## Solving for share of Cu replaced by Ag at a prescribed volume per atom of CuSn (NiAs type)

Task: find the share of Cu replaced by Ag at which CuSn (NiAs type) has a volume per atom of 22.649 Å³ (tolerance 0.200 Å³). Method: HSE06, in the unnamed code. Given: calculations can be carried out at 0, 33.3, 66.7, 83.3 and 100 % and at no intermediate or further setting.

At 100 %, the first run gives 23.339 Å³. Since the first run already sat at an end of the range and came out too high, every remaining candidate lies on one side of it. Next: 83.3 %. Result: 22.675 Å³. The target is 22.649 Å³, and this result is within the tolerance. Total: two runs.